Finding the biaxial strain in the (110) plane at which Nb2Ru9Mo (P4/mmm) reaches a target mean nearest-neighbour distance

For Nb2Ru9Mo (P4/mmm), we searched for the biaxial strain in the (110) plane yielding a mean nearest-neighbour distance of 2.6403 Å within 0.0080 Å, with each run calculated at the PET-OMat-S level in UPET 0.3.1. Runs can be carried out only at -4.5, -3, -1.5 and 0 %, with no intermediate settings.

At 0 %, the initial run returns 2.7234 Å. With the current value too high, the choice of the next setting follows from the fact that stretching a crystal usually moves its atoms apart. Accordingly, -1.5 % is calculated next and yields 2.6942 Å. According to a linear estimate from the last two runs, the target is reached at about -4.3 %. At -4.5 %, the closest available setting, we find 2.6237 Å. With the target bracketed by the runs at -4.5 % and -1.5 %, the intermediate setting -3 % was tried next and yields 2.6642 Å. Although the target of 2.6403 Å falls between the results for -4.5 % and -3 %, which are neighbours among the available settings, neither lies within the tolerance. We therefore report -4.5 % as the closest setting, with 2.6237 Å. A straight line through the two results crosses the target at about -3.9 %.